This search concerns LaH2 (fluorite): which biaxial strain in the (001) plane brings its mean nearest-neighbour distance to 2.443 Å, within 0.001 Å? Each run is a calculation with PET-MAD-S 1.6 in UPET 0.3.1. The runs are restricted to the settings -1.5, -1, -0.5 and 0 %. Intermediate values cannot be computed.

A first run is made at 0 %. It gives 2.457 Å.

The value obtained is too high. Physically, stretching a crystal usually moves its atoms apart. The search accordingly proceeds to -0.5 %, with a result of 2.452 Å.

A straight line through the last two runs reaches the target at about -1.40 %. The nearest setting available is -1.5 %, which gives 2.443 Å.

Since this is within the tolerance, the search is closed, having taken three runs in total.